For ScAl2GaO6 (R3), the goal is a band gap of 4.945 eV within 0.020 eV, and PBEsol calculations in Quantum ESPRESSO are used to find the biaxial strain in the (0001) plane that achieves it. Runs were possible at -2.25, -1.5, -0.75 and 0 % and at no other settings, which limits the question to these points.

We begin at −0.75 %, which yields 4.814 eV. Since the value is too low and one point gives no direction, we try 0 % next, which yields 4.681 eV. A straight line through the last two runs reaches the target at about −1.49 %. The nearest available setting is −1.5 %, which gives 4.940 eV. That is close enough to the target of 4.945 eV, and the search is complete after three runs.